Which pressure gives Al2AsP (Cm) the required lattice parameter a

The task is to find the pressure at which the lattice parameter a of Al2AsP (Cm) reaches 12.888 Å, within 0.010 Å. MACE-MPA-0 calculations in MACE provide the answer. The setup permits calculations at 0, 1.5, 3 and 6 GPa and at no other settings.

At 1.5 GPa, the first run yields 13.069 Å.

The current result is too high, and pressure usually shortens the lattice parameters. The search therefore tries 3 GPa next and obtains 13.005 Å.

From the last two runs, a linear estimate gives about 5.7 GPa. The closest setting is 6 GPa, and it gives 12.887 Å.

The result lies within the tolerance, which ends the search after three runs.